# Search over pressure for a wanted density of SiSn (I-4m2)

The question was at which pressure the density of SiSn (I-4m2) reaches 6.063 g/cm³, within 0.020 g/cm³. It was answered by calculations with r2SCAN in VASP 6.6.1. Only 0, 2, 4 and 6 GPa are available as settings for these runs.

A value of 5.651 g/cm³ was obtained from the first run, at 0 GPa. The run so far gave a value that is too low, and pressure raises the density. This points towards 4 GPa, which was run next and gave 5.943 g/cm³. A linear estimate from the last two runs puts the target at about 5.6 GPa, so the nearest setting available, 6 GPa, was used next. It gave 6.072 g/cm³. This agrees with the target of 6.063 g/cm³ within the tolerance. In total, three runs were made.